The aim was to find the biaxial strain in its plane at which the ionisation energy of CdCl2 (single layer) reached 8.016 eV, within 0.005 eV. This was done with LDA calculations in GPAW 26.7.0. Only the settings -0.8, 0, +0.8 and +1.6 % were available for the runs.

The search began at 0 %, which gave 7.978 eV. The value was too low. Since one run alone did not show which way to go, a second run followed at +0.8 %, giving 8.013 eV. That value was close enough to 8.016 eV, and no further runs were made. In total the search took two runs.